Among 12 films that contain antimony, a crystal with a surface energy of 0.705 J/m², within 0.040 J/m², is sought. Candidates are calculated one after the other with LDA in GPAW.

Values of mean nearest-neighbour distance from earlier calculations are given below for each candidate.

```json
[
  {"candidate": "B2SbAs(11-20)", "crystal structure": "R3m", "film": "7.0 Å", "mean nearest-neighbour distance (Å)": 2.064},
  {"candidate": "AlGaSbAs(11-20)", "crystal structure": "P3m1", "film": "8.3 Å", "mean nearest-neighbour distance (Å)": 2.461},
  {"candidate": "Al2SbAs(11-20)", "crystal structure": "R3m", "film": "14.6 Å", "mean nearest-neighbour distance (Å)": 2.482},
  {"candidate": "ScSb(110)", "crystal structure": "rock salt", "film": "10.2 Å", "mean nearest-neighbour distance (Å)": 2.827},
  {"candidate": "In3SbAsP(100)", "crystal structure": "Imm2", "film": "8.6 Å", "mean nearest-neighbour distance (Å)": 2.583},
  {"candidate": "Bi3SbTe5Se(010)", "crystal structure": "Cm", "film": "4.3 Å", "mean nearest-neighbour distance (Å)": 2.756},
  {"candidate": "AlIn2SbAs2(100)", "crystal structure": "Imm2", "film": "6.4 Å", "mean nearest-neighbour distance (Å)": 2.562},
  {"candidate": "AlIn2Sb3(11-20)", "crystal structure": "P3m1", "film": "9.0 Å", "mean nearest-neighbour distance (Å)": 2.703},
  {"candidate": "GaBSbAs(11-20)", "crystal structure": "R3m", "film": "5.7 Å", "mean nearest-neighbour distance (Å)": 2.178},
  {"candidate": "GaInSb2(11-20)", "crystal structure": "P3m1", "film": "6.6 Å", "mean nearest-neighbour distance (Å)": 2.653},
  {"candidate": "Bi3SbTe4S2(010)", "crystal structure": "Cm", "film": "4.2 Å", "mean nearest-neighbour distance (Å)": 2.650},
  {"candidate": "Al2InSb3(11-20)", "crystal structure": "P3m1", "film": "4.4 Å", "mean nearest-neighbour distance (Å)": 2.623}
]
```

The selection is guided by a trend seen in earlier results for films that contain antimony: where the mean nearest-neighbour distance is larger, the surface energy is mostly lower.

A first calculation was made for B2SbAs(11-20), giving 1.518 J/m².

That is too high, so the next candidate should have a larger mean nearest-neighbour distance: In3SbAsP(100), with a mean nearest-neighbour distance of 2.583 Å. It gives 0.609 J/m².

According to a straight line through the last two results, a mean nearest-neighbour distance of about 2.528 Å is needed. The nearest remaining candidate, AlIn2SbAs2(100) (2.562 Å), gave 0.682 J/m².

The target of 0.705 J/m² is met by this crystal, so the search is ended here.